# The biaxial strain in the (110) plane at which MnIr (P4/mmm) reaches a given maximum atomic spin moment

To find the biaxial strain in the (110) plane at which MnIr (P4/mmm) has a maximum atomic spin moment of 2.54 μB (within 0.02 μB), calculations were run with PBE using VASP. Within this data set, results can only be looked up at -2.4, -1.2, 0, +1.2 and +2.4 %.

A first run is made at −1.2 %. It gives 2.30 μB. Since the value is too low and the direction is not yet known, a second run is made at −2.4 %. The result is 2.23 μB. A linear estimate from the last two runs gives about +2.9 %. The next run is therefore at +2.4 %, the nearest available setting, and the result is 2.54 μB. This is within the tolerance, and the search ends after three runs.